The question here is which biaxial strain in the (001) plane brings the volume per atom of TiWN (Cm) to 11.58 Å³, within 0.01 Å³. We answer it with AM05 calculations in SIESTA 5.4.2. The choice is limited to the settings that can actually be calculated, namely -2.25, -1.5, -0.75 and 0 %.

We start at 0 % and get 11.87 Å³.

The value so far is too high. Since stretching a crystal usually gives it more volume, the next setting to try is -0.75 %, which gives 11.77 Å³.

A straight line through the last two runs reaches the target at about -2.18 %. The nearest available setting is -2.25 %, which gives 11.58 Å³.

That is within the tolerance, so the search ends here after three runs.